Task: find the strain along [100] under uniaxial stress at which LiAg3Br2Cl2 (P4mm) has a uniaxial stress of 0.270 GPa, give or take 0.050 GPa. Each run uses PBE in VASP. We can only run the calculations at -2, -1, +1 and +2 %.

We start at -1 %. The result is -0.250 GPa.

The current value is too low. It is known that more stretching needs more tensile stress. This points towards +1 %, which gives 0.247 GPa.

The target is met, so the search finishes.